## Searching films that contain zirconium for a target minimum direct gap

We search 13 films that contain zirconium for a minimum direct gap of 2.697 eV within 0.100 eV, computing one candidate at a time with PBEsol in VASP. We start from known values. The next table gives the mean nearest-neighbour distance of each candidate from earlier work.

```
candidate,crystal structure,film,mean nearest-neighbour distance (Å)
ZrZnO3(11-20),R3c,7.9 Å,1.97
BaLa2ZrO6(001),P2_1/c,12.0 Å,2.15
BaSrZr2O6(100),I-42m,11.6 Å,2.14
ZrSeO(100),P4/nmm,9.1 Å,2.34
ZrTiPb2O6(010),Amm2,4.0 Å,1.98
ZrS2(010),P2_1/c,9.5 Å,2.45
BaZrS3(11-20),P3m1,6.7 Å,2.53
ZrSnS4(110),Imma,10.3 Å,2.45
SrZrO3(001),Pnma,5.8 Å,2.08
ZrTiO4(001),C2/m,14.4 Å,1.92
Sr2ZrHfO6(100),I4/m,8.6 Å,2.11
Sr2ZrHfN4(010),C2/m,8.3 Å,2.24
Li2ZrF6(10-10),P-31m,12.9 Å,1.97
```

The choice follows a trend from earlier results for films that contain zirconium. Where the mean nearest-neighbour distance is larger, the minimum direct gap is mostly smaller.

The search begins with ZrS2(010). The calculation yields a minimum direct gap of 1.037 eV.

That is too low, so the next candidate has a smaller mean nearest-neighbour distance: Sr2ZrHfN4(010), with 2.24 Å. It gives 0.375 eV.

Contrary to the rule, Sr2ZrHfN4(010) moves away from the target. So the mean nearest-neighbour distance is only part of the picture, and the search goes on. To raise the value, you take Li2ZrF6(10-10), with a smaller mean nearest-neighbour distance (1.97 Å), and obtain 6.768 eV.

A straight line through the last two results puts the target at a mean nearest-neighbour distance of about 2.14 Å. Of the candidates left, BaSrZr2O6(100) comes nearest with 2.14 Å, and it gives 3.599 eV.

From a linear estimate, the target sits at a mean nearest-neighbour distance of about 2.19 Å. BaLa2ZrO6(001), with 2.15 Å, is the nearest candidate left and gives 2.705 eV.

The value is close enough to 2.697 eV, so this crystal is the answer.